### Finding a crystal with the wanted formation energy among crystals that contain sulfur

Out of 11 crystals that contain sulfur, I wanted one whose formation energy came to -1.352 eV/atom within 0.020 eV/atom. I ran PBE+D3(BJ) calculations in VASP, one candidate after another.

The volume per atom of each candidate was already known from earlier calculations:

```
candidate              volume per atom (Å³)
LiTa2S4 (P-3m1)                      16.501
MoSeS (P3m1)                         18.449
Al6In2Te2Se3S3 (P3m1)                25.864
AlGa2InS6 (R3)                       18.794
ReW2MoSeS7 (Pm)                      17.559
W3MoTe3Se4S (Pm)                     21.168
HfPt2Se5S (Cm)                       21.389
Cd2HgTeS2 (P3m1)                     28.293
NbGaS4 (P2/m)                        19.439
Ga6In6Te2Se9S (P31m)                 27.831
NbReSe3S (P3m1)                      19.616
```

I relied on a trend seen in earlier results for crystals that contain sulfur: a larger volume per atom mostly came with a higher formation energy.

1. The first candidate was ReW2MoSeS7, and its formation energy came out as -0.783 eV/atom.
2. That was too high, so I took a crystal with a smaller volume per atom next: LiTa2S4, with a volume per atom of 16.501 Å³. It gave -1.346 eV/atom.

Since that was close enough to -1.352 eV/atom, this crystal was the one sought.